I want to find, among 10 crystals of space group I4/mmm, one with a formation energy of −2.51 eV/atom, within 0.10 eV/atom. I compute the candidates one after another with PBEsol in CP2K.

Earlier calculations give the following mean nearest-neighbour distance for the candidates.

| candidate | mean nearest-neighbour distance (Å) |
|---|---|
| Ag3Cl2F | 2.4383 |
| Sr5Se4O | 2.8780 |
| Hf2TiC2O | 2.1647 |
| CdPb3Se2S2 | 2.8894 |
| Hf2Pb3O7 | 2.1918 |
| Al4Ag | 2.8266 |
| ZrAg2 | 2.8743 |
| Sr4Ti3O10 | 2.1083 |
| Sr2MoO4 | 2.1317 |
| Ag3Sn | 2.9655 |

In earlier results for crystals of space group I4/mmm, the ones with a larger mean nearest-neighbour distance have mostly shown a higher formation energy. This guides which candidate I try next.

1. My first calculation is for Hf2TiC2O. It gives −1.60 eV/atom.
2. Since the result exceeds the target, I choose Sr4Ti3O10, with a smaller mean nearest-neighbour distance of 2.1083 Å. It yields −3.24 eV/atom.
3. Drawing a straight line through the last two results gives a mean nearest-neighbour distance of about 2.1334 Å for the target. Of those left, Sr2MoO4 is closest, at 2.1317 Å. The result is −2.58 eV/atom.

This crystal is the one I was looking for, so the search ends here.